# Matching a prescribed density within a set of crystals of space group P4/mmm

One at a time, 12 crystals of space group P4/mmm are calculated with PBE in VASP until one gives a density of 4.94 g/cm³ within 0.20 g/cm³.

Each candidate's mean atomic mass, available beforehand, is tabulated below.

| candidate | mean atomic mass (u) |
|---|---|
| Al6CuPt | 52.56 |
| NiAuSi4 | 61.33 |
| GaPt6Sb | 170.25 |
| Li2GaPTe | 48.44 |
| Ni6SiGe | 56.61 |
| ZrSiGe2O6 | 36.06 |
| Pr2VCrO6 | 48.08 |
| Sr2TiBiO6 | 52.81 |
| MnFe2Ni9 | 57.91 |
| Mn6InGeC2 | 54.11 |
| GaPb2SbO6 | 70.19 |
| BaCaTi2O6 | 36.91 |

Within crystals of space group P4/mmm, previous results link a higher mean atomic mass mostly to a higher density. The next candidate is chosen with this in mind.

1. First in line is Sr2TiBiO6, with a density of 6.04 g/cm³.
2. Next is BaCaTi2O6, whose mean atomic mass of 36.91 u is lower. Its result is 4.94 g/cm³.

Matching the target of 4.94 g/cm³, this crystal is the one sought, found after two runs.